For AlFe3 (Fm-3m), I searched for the strain along [111] under uniaxial stress that gives a density of 7.18 g/cm³, within 0.01 g/cm³. The runs used PBEsol in the unnamed plane-wave code. The settings available to me are -3.6, -2.4, -1.2 and 0 %, and nothing in between.

At -2.4 %, the first result is 7.24 g/cm³. Right now the value is too high. Since stretching a crystal usually lowers its density, I moved to -1.2 %. The value there is 7.18 g/cm³. That is within the tolerance, so the search stops here.